Among 12 crystals of 5 elements, a crystal with a volume per atom of 9.738 Å³, within 0.500 Å³, was sought. Candidates were calculated one after another with PBEsol in Quantum ESPRESSO. For all candidates, the mean atomic mass had already been established. It is listed below.

\begin{tabular}{lrr}
\hline
candidate & structure & mean atomic mass (u) \\
\hline
BaSrZrTiO6 & P4\_2/m & 46.0 \\
BaSrScTaO6 & F-43m & 54.7 \\
YScGaInN4 & P2/m & 46.8 \\
RbKInCuCl6 & F-43m & 51.6 \\
La2Y2ScAl3O12 & P-4 & 38.7 \\
Ca12BiSb3P2O3 & Fmm2 & 55.5 \\
NaLi2AgH8N4 & C2 & 13.1 \\
Y2Sc2GaInN6 & C2 & 44.7 \\
Ba2SrCaZr4O12 & I4/mmm & 48.0 \\
SrCaTaGaO6 & I-4 & 47.4 \\
BaSrZrHfO6 & P4/mmm & 59.1 \\
SrLiZrNbO6 & F-43m & 37.5 \\
\hline
\end{tabular}

Earlier results for crystals of 5 elements showed that those with a higher mean atomic mass mostly had a larger volume per atom, and this guided the choice of candidates.

First, RbKInCuCl6 was calculated, with a result of 24.790 Å³. Since the result was too high, the next candidate was chosen with a lower mean atomic mass. This was NaLi2AgH8N4 (13.1 u), which gave 9.702 Å³. It was thus the crystal the search had aimed at, and no further candidates were examined.